# Step by step: choosing the thickness of a film with (10-10) faces for a wanted minimum direct gap in HgS (wurtzite)

The task: find the thickness of a film with (10-10) faces at which HgS (wurtzite) has a minimum direct gap of 1.431 eV, give or take 0.040 eV. Calculations with WC, run in SIESTA, will answer it. For this question, the allowed settings are 3.6, 7.2, 10.8 and 14.4 Å. A run at any other setting is not possible.

To begin, a run at 10.8 Å yields 0.785 eV.

Since the result is too low and a single run cannot show the direction, we try 14.4 Å next, which gives 0.603 eV.

That moved away from the target. We therefore switch to the other side and try 7.2 Å, which gives 1.000 eV.

That moved toward the target but fell short. The next run is at 3.6 Å, further along, and gives 1.404 eV.

That is within the tolerance of the target, so the search is finished.